The question addressed here is which pressure gives MgSnH3 (Cmcm) a lattice parameter a of 3.7767 Å, to within 0.0080 Å. Runs are carried out with PBEsol in GPAW. The available runs are restricted to 0, 2, 4, 6 and 8 GPa.

Run one is made at 0 GPa and gives 3.8661 Å. The value so far is too high. Since pressure usually shortens the lattice parameters, the next setting lies on the side this indicates, and 2 GPa gives 3.8176 Å. A straight line through the last two runs reaches the target at about 3.7 GPa. The nearest available setting is 4 GPa, which gives 3.7773 Å. That lies within tolerance of the target of 3.7767 Å, and the search stops after three runs.